Calculations with GFN1-xTB in tblite were used to locate the share of S replaced by Se at which the volume per atom of ZrS2 (P2_1/c) came to 22.21 Å³, within 0.07 Å³. Only the settings 0, 62.5, 75 and 100 % were available for the calculations.

The search began at 100 %, which gave 23.29 Å³. An extreme setting was used first, and its result was too high. This left settings on one side only. Of these, 62.5 % was calculated next, with a result of 22.23 Å³. This met the target of 22.21 Å³ within the tolerance, completing the search after two runs.